For YScO3 (R3c), we ask which strain along [0001] under uniaxial stress gives a minimum direct gap of 4.292 eV, with a tolerance of 0.010 eV, and answer it with PBEsol runs in SIESTA 5.4.2. Runs can be performed at -2.25, -1.5, -0.75 and 0 %, but not at any intermediate setting.

Our first run is at 0 % and gives 4.529 eV. The first run used an end setting of the range and gave a value that is too high, so only settings on one side remain. We therefore continue with −0.75 %, which gives 4.452 eV. A straight line through the last two runs reaches the target at about −2.31 %. The nearest available setting, −2.25 %, gives 4.290 eV. This is within the tolerance, so the search ends here after three runs.